The task is to find, among 15 crystals of three elements, a crystal whose longitudinal speed of sound is 13.226 km/s within 0.200 km/s. I run PW91 in VASP for one candidate after another. Here is the mean nearest-neighbour distance of each candidate, as known from previous calculations.

```
candidate              mean nearest-neighbour distance (Å)
ZrPtGe (half-Heusler)                               2.6913
Si7Ge8Sn (P-4m2)                                    2.4515
Nb6AlIr (Pm-3)                                      2.6556
Si6GeSn (R3m)                                       2.4242
GeSnO4 (Cmmm)                                       1.9571
SiGeO4 (Cmmm)                                       1.8252
TiNiSn (half-Heusler)                               2.5777
ZrHf3N4 (Pm-3m)                                     2.2768
SiTeS (I2_12_12_1)                                  2.2952
HfSiC2 (P-4m2)                                      2.0056
AlGa2As3 (I-4m2)                                    2.4834
AlB2N3 (I-4m2)                                      1.6545
SnPbTe2 (P4/mmm)                                    3.2448
HfPtGe (half-Heusler)                               2.6776
Li3AuO (Pm-3m)                                      2.1481
```

Among crystals of three elements, earlier results show that a larger mean nearest-neighbour distance mostly comes with a lower longitudinal speed of sound. So I use the mean nearest-neighbour distance to decide which candidate to try.

Starting with Nb6AlIr, I find 5.795 km/s. The result is below the target. I therefore choose AlB2N3, with a smaller mean nearest-neighbour distance of 1.6545 Å, and get 13.164 km/s. This is the crystal I was after, which ends the search.